In this example we had 9 crystals of space group Pnma that contain phosphorus and wanted to find one with a minimum direct gap of 0.987 eV, within 0.200 eV. We calculated the minimum direct gap with r2SCAN in VASP, one candidate at a time.

The mean atomic mass of each candidate was known beforehand and is listed below.

| candidate | mean atomic mass (u) |
|---|---|
| AlSiP3 | 29.6 |
| Li3PO4 | 14.5 |
| Ag3PO4 | 52.3 |
| AlPO4 | 20.3 |
| Na3PO4 | 20.5 |
| GaPO4 | 27.4 |
| MgCuP | 39.6 |
| InPO4 | 35.0 |
| K2PO3F | 25.2 |

Among crystals of space group Pnma that contain phosphorus, a higher mean atomic mass had mostly gone together with a smaller minimum direct gap in earlier results. This pattern helped us decide which candidate to try.

The first candidate was InPO4, and its minimum direct gap came out as 3.846 eV. Too high. We moved to a crystal with a higher mean atomic mass and chose Ag3PO4, at 52.3 u. Its result was 0.590 eV. This was too low, so next we chose a crystal with a lower mean atomic mass: MgCuP, whose mean atomic mass is 39.6 u. It gave 1.086 eV. Since this matched the target of 0.987 eV closely enough, we had found the crystal we wanted.